The aim here is to find the pressure at which ZrTa2NbN4 (Cmmm) attains a volume per atom of 10.95 Å³, to within 0.01 Å³. The volume per atom is computed with PBE in Quantum ESPRESSO. Calculations are available only at the following settings: 0, 1.5, 3 and 4.5 GPa.

The search opens with a run at 0 GPa, which gives 11.06 Å³.

The current value is too high, and the physics offers a clear guide here: pressure lowers the volume per atom. Following this, the search turns to 3 GPa, where the value is 10.95 Å³. The value falls within the tolerance, and the search stops here, having used two runs.